The task is to find, among 13 crystals of space group Cm that contain phosphorus, the one with a maximum zone-centre phonon frequency without LO shift of 417.0 cm⁻¹ within 20.0 cm⁻¹. Calculations with PET-OMAD-S in UPET treat the candidates one by one. Each candidate comes with a known mean atomic mass, given below.

| candidate | mean atomic mass (u) |
|---|---|
| InB5P6 | 29.6 |
| In3Sb3As2P4 | 82.0 |
| Al3B3P2N4 | 19.3 |
| Al2AsP | 40.0 |
| InB4P5 | 31.3 |
| Ga4SbAs2P | 72.7 |
| In4SbAs2P | 95.2 |
| Ga3In3As2P4 | 68.9 |
| AlB5P6 | 22.2 |
| Nb4As3P | 78.4 |
| Al7InAs3P5 | 42.7 |
| Al4SbAs2P | 51.3 |
| Al8AsP7 | 31.7 |

For crystals of space group Cm that contain phosphorus, earlier results link a higher mean atomic mass to a lower maximum zone-centre phonon frequency without LO shift in most cases. The choice of the next candidate follows this trend.

Starting with In3Sb3As2P4, the search obtains 311.0 cm⁻¹.

That is too low, so the next candidate has a lower mean atomic mass: Ga4SbAs2P, with a mean atomic mass of 72.7 u. It gives 340.8 cm⁻¹.

A straight line through the last two results reaches the target at a mean atomic mass near 48.9 u. Nearest among those left is Al4SbAs2P (51.3 u), with a result of 402.4 cm⁻¹.

This crystal is the one the search looks for, so the search stops here.